# Crystals that contain aluminium screened for a target refractive index

Using VASP with LDA, the refractive index was computed candidate by candidate to find which of 10 crystals that contain aluminium comes to 2.94 within 0.02. Before these calculations, the structures had been relaxed with r2SCAN. From earlier calculations, the band gap is already known for every candidate. These values are collected below.

| candidate | band gap (eV) |
|---|---|
| Mg2AlAgS4 (I-42m) | 2.2 |
| Sr2TaAlO6 (Fm-3m) | 3.5 |
| AlAgS2 (P6_3/mmc) | 1.5 |
| CaMgAlAgS4 (I-4) | 2.0 |
| CaAlAsO (P6_3mc) | 2.0 |
| AlIn3O6 (R3) | 1.8 |
| AlCuO2 (R-3m) | 2.0 |
| Mg2TaAlO6 (Fm-3m) | 1.6 |
| Ca2TaAlO6 (Fm-3m) | 3.5 |
| Al4AsP3 (Amm2) | 1.2 |

Since, for crystals that contain aluminium, a larger band gap has mostly been found together with a lower refractive index, this trend served as a guide for the choice.

1. For CaAlAsO, the first candidate, the result is 2.59.
2. Below target. Next is Al4AsP3, chosen for its smaller band gap (1.2 eV), with the result 2.94.

Hence this crystal is the one being looked for, and no further candidates need to be examined.